We look for the pressure at which Cu (fcc) has a volume per atom of 11.615 Å³, within 0.020 Å³, and run MEAM calculations in LAMMPS to find it. Only 0, 1.5, 3 and 6 GPa are available as settings for the runs.

We begin with 0 GPa, which gives 11.794 Å³. The current value is too high. Physics tells us that pressure lowers the volume per atom. On that basis we pick 1.5 GPa next and get 11.673 Å³.

Since the last step helps but is too small, we go on to 3 GPa and obtain 11.559 Å³. We find no setting that hits 11.615 Å³. The results for 1.5 GPa and 3 GPa sit on either side of it, both outside the tolerance. Of the two, 3 GPa is closer, with 11.559 Å³. A straight line through both results crosses 11.615 Å³ near 2.3 GPa.